Suppose we want the lattice parameter a of LaPd2Sb2 (P4/nmm) to be 4.656 Å, within 0.005 Å. At which share of Sb replaced by Ge does this happen? We find out through calculations with r2SCAN, run in the unnamed plane-wave code. Only 0, 6.25, 12.5 and 25 % are available as settings for the runs, and any answer must be chosen from among them.

At 25 %, the starting point of the search, the result is 4.598 Å. Since the first run sat at the edge of the available settings and its value was too low, all remaining candidates lie on one side. Of these, 6.25 % comes next, and it gives 4.673 Å. The last two runs define a straight line that crosses the target at around 10.5 %. At 12.5 %, the closest setting to that, the result is 4.659 Å. That result is close enough to the target, 4.656 Å, and the search ends after three runs.